The aim here is to find the biaxial strain in the (0001) plane at which AlB5N6 (P-62m) attains a density of 2.40 g/cm³, to within 0.01 g/cm³. The density is computed with PET-OMAD-S+D3(BJ) in UPET 0.3.1. No settings other than 0, +1.5, +3 and +4.5 % were considered in the runs.

The first run, at 0 %, gives 2.48 g/cm³.

The current value is too high, and the physics offers a clear guide here: stretching a crystal usually lowers its density. Following this, the search turns to +1.5 %, where the value is 2.41 g/cm³.

This result, 2.41 g/cm³ at +1.5 %, is within the tolerance, so +1.5 % is the answer.